To find the strain along [001] under uniaxial stress at which MgMnCo2Ag2 (P2_1/m) has a volume per atom of 14.55 Å³ (within 0.01 Å³), I did a series of SevenNet-l3i5 runs with SevenNet 0.13.0. Bear in mind that the only settings available for runs are -2.25, -1.5, -0.75 and 0 %.

I started at 0 %, which gave 14.59 Å³.

Because stretching a crystal usually gives it more volume, a value that is too high tells you which side of the range to search. I therefore went to −0.75 % and got 14.55 Å³. That falls within the tolerance, so no further runs were needed.